Finding the strain along [100] under uniaxial stress that gives Cd4PTe2Br (Pmm2) a target band gap

I wanted to find the strain along [100] under uniaxial stress at which the band gap of Cd4PTe2Br (Pmm2) reaches 0.87 eV, within 0.01 eV, using HSE03 calculations in VASP 6.6.1. I took the structures from an earlier relaxation at the PBE level. My runs are restricted to a fixed set of settings, namely 0, +0.8, +1.6 and +2.4 %.

At +1.6 %, the first result was 0.89 eV. With the value too high and only one run done, I chose 0 % as a probe. It gave 0.83 eV. A straight line through the last two runs reaches the target at about +1.07 %. The nearest available setting is +0.8 %, which gave 0.87 eV. The result lies within the tolerance of the target, so no further runs are needed.